Adjusting the biaxial strain in the (001) plane to obtain the required volume per atom in Ba2LaNbO6 (C2/m)

The aim is to find the biaxial strain in the (001) plane at which the volume per atom of Ba2LaNbO6 (C2/m) reaches 16.354 Å³, to within 0.030 Å³. This is answered with PBE calculations in SIESTA. The set of permitted settings is limited to -3.6, -2.4, -1.2 and 0 %, and any run must use one of these.

Starting at 0 % yields 16.552 Å³. It is known that stretching a crystal usually gives it more volume. With the present value too high, the search therefore moves to −1.2 %, which returns 16.353 Å³. That lies within tolerance of the target of 16.354 Å³, and the search stops after two runs.